## Screening crystals that contain arsenic for a given minimum direct gap

The aim is to find which of 15 crystals that contain arsenic has a minimum direct gap of 4.887 eV, to within 0.200 eV. The minimum direct gap is calculated for one candidate at a time with TPSS in VASP 6.6.1. The crystal structures were relaxed beforehand with PBEsol, a different method from the one used for the values here.

The mean atomic mass is already known for every candidate and is listed below.

<table>
<tr><th>candidate</th><th>mean atomic mass (u)</th></tr>
<tr><td>BAsO4 (I-4)</td><td>25</td></tr>
<tr><td>Al7SbAs5P (R3m)</td><td>51</td></tr>
<tr><td>Ga5As3P2 (R3m)</td><td>64</td></tr>
<tr><td>In2AsP (P-4m2)</td><td>84</td></tr>
<tr><td>Ba10As5Br4Cl (R-3m)</td><td>105</td></tr>
<tr><td>Al3BAs4 (R3m)</td><td>49</td></tr>
<tr><td>GaAl3As4 (R3m)</td><td>56</td></tr>
<tr><td>KZnAs (P6_3mc)</td><td>60</td></tr>
<tr><td>Al3Ga2As3P2 (Imm2)</td><td>51</td></tr>
<tr><td>Al2SbAs (R3m)</td><td>63</td></tr>
<tr><td>Al2GaAsP2 (Imm2)</td><td>43</td></tr>
<tr><td>Al3AsP2 (P3m1)</td><td>36</td></tr>
<tr><td>LaZnAgAs2 (P3m1)</td><td>92</td></tr>
<tr><td>Al3AsP2 (Imm2)</td><td>36</td></tr>
<tr><td>Li3AsO4 (Pmn2_1)</td><td>20</td></tr>
</table>

Previous results show a tendency, within crystals that contain arsenic, for a higher mean atomic mass to go with a smaller minimum direct gap. This informs the order in which candidates are examined.

The first candidate is LaZnAgAs2, whose minimum direct gap comes out at 0.324 eV. With the value below the target, a candidate with a lower mean atomic mass is needed, and Li3AsO4 (20 u) gives 4.790 eV. The answer is Li3AsO4, with 4.790 eV, found after two runs.